## Screening crystals that contain phosphorus by band gap

Which of 9 crystals that contain phosphorus comes to a band gap of 0.80 eV, give or take 0.06 eV? To find out, PBE+D3(BJ) calculations in GPAW are run for one candidate at a time. Structural relaxation was done separately, with PBEsol, prior to the calculations reported here.

The candidates are listed below together with their known mean atomic mass.

| candidate | mean atomic mass (u) |
|---|---|
| Ga3AsP2 (Imm2) | 57.67 |
| Al2SbP (P3m1) | 51.67 |
| Ga2In2SbP3 (Pmm2) | 72.97 |
| GaIn3P4 (Pmm2) | 67.26 |
| AlInP2 (R3m) | 50.94 |
| Li2Zn2AsP (P-4m2) | 41.76 |
| AlGa7As5P3 (Cm) | 61.41 |
| GaInSbP (Cm) | 84.32 |
| GaSbAsP (P3m1) | 74.34 |

The choice is guided by earlier results for crystals that contain phosphorus, in which the band gap mostly falls as the mean atomic mass rises. The first candidate is AlInP2, with a calculated band gap of 1.41 eV. Since the result lies above the target, the next candidate should have a higher mean atomic mass. The crystal AlGa7As5P3, with 61.41 u, gives 1.02 eV. Following a straight line through the last two results, the target should lie at a mean atomic mass of about 67.32 u. The nearest candidate still available is GaIn3P4, with 67.26 u, and it gives 0.82 eV. With this the result falls inside the tolerance, which identifies the crystal that was looked for.